Target: a band gap of 3.6 eV for SiS2 (I-42d), within 0.1 eV, set by pressure. Runs use DD-PBE0 in the unnamed plane-wave code. Before these calculations, each structure was relaxed with HSE06. Runs can be performed at 0, 1.5, 3 and 6 GPa and at no other setting.

The search begins at 0 GPa, giving 4.7 eV.

With the first run at an extreme setting giving too high a value, the search can continue on one side only. It continues with 1.5 GPa, which gives 4.4 eV.

A linear estimate from the last two runs puts the target near 5.5 GPa. The closest setting available is 6 GPa, which gives 3.6 eV.

This meets the target within the tolerance, and no further runs are needed.